The volume per atom of MnCdSe2 (R-3m) is to reach 21.735 Å³, within 0.010 Å³, by a suitable choice of strain along [0001] under uniaxial stress. Calculations with PBE in VASP 6.6.1 find it. Runs are possible only at -1.5, -0.75, 0, +0.75 and +1.5 %.

The first run, at 0 %, gives 21.824 Å³.

The value is too high. We know that stretching a crystal usually gives it more volume, so -0.75 % is the setting to try, and it yields 21.767 Å³.

By a straight line through the last two runs, the target lies at about -1.17 %. Running -1.5 %, the closest available, yields 21.709 Å³.

No setting meets the tolerance. The target 21.735 Å³ lies between the results for the neighbours -1.5 % and -0.75 %, but neither is close enough. The nearer is -1.5 %, with 21.709 Å³, and a straight line between the two reaches 21.735 Å³ at about -1.16 %.

For reference, all runs of this exercise are tabulated below in the order performed.

| strain (%) | volume per atom (Å³) |
|---|---|
| 0 | 21.824 |
| -0.75 | 21.767 |
| -1.5 | 21.709 |